Calculations with GPAW, using PBEsol+D3, are employed to determine the thickness of a film with (110) faces at which the electron affinity of CaC2 (I4/mmm) equals 3.466 eV to within 0.008 eV. Before these calculations, the structures were relaxed using r2SCAN. Calculations are, however, available only at 8.1, 10.8, 13.5 and 16.2 Å, so the answer must be drawn from these settings alone.

We begin at 16.2 Å, which gives 3.632 eV. 10.8 Å is taken next, because the first run, made at the outermost setting, returned a value that was too high and so left only one direction open. The value at 10.8 Å is 3.568 eV.

Continuing in the same direction to 8.1 Å, one obtains 3.462 eV. With the target met to within the tolerance, nothing further is required.